The thickness of a film with (11-20) faces is to be found at which CuAu (WC type) has a mean nearest-neighbour distance of 2.596 Å, within 0.001 Å. Calculations are done with MACE-MPA-0 in MACE. Calculations are possible at 4.3, 5.7, 7.1 and 8.6 Å and at no other setting.

First, 7.1 Å is tried, giving 2.590 Å. The result falls short of the target. To learn the direction, a second run is made at 5.7 Å. It gives 2.582 Å. Since the last step led away from the target, the search turns back. At 8.6 Å, the result is 2.596 Å. The target is met at 8.6 Å, with 2.596 Å, after three runs.